Search over strain along [100] under uniaxial stress for TiWO4 (Pnc2): the volume per atom should come to 10.59 Å³ within 0.01 Å³. Calculations: PBEsol, Quantum ESPRESSO. Calculations can be done at -2.4, -1.6, -0.8 and 0 % only.

Initial setting 0 % gives 10.69 Å³. So far the result is too high. Because stretching a crystal usually gives it more volume, the search moves to -0.8 %. The result there is 10.66 Å³. On a straight line through the last two runs, the target falls at about -2.67 %. The run at -2.4 %, closest to that, gives 10.59 Å³. This meets the target within the tolerance, and no further runs are needed.